# Finding the biaxial strain in the (0001) plane at which InSe (P-6m2) reaches a target minimum direct gap

At which biaxial strain in the (0001) plane does the minimum direct gap of InSe (P-6m2) reach 1.55 eV, within 0.03 eV? We answer this with B3PW91 calculations in PySCF. The crystal structures were relaxed beforehand with PBE+D3(BJ). The choice is limited to -2, -1, 0 and +1 %. A run at a setting in between is not possible.

We start at 0 %. The result is 1.35 eV. The result is too low, and one run cannot tell us which way to move. At -1 % we get 1.55 eV. This is close enough to 1.55 eV. The search ends after two runs.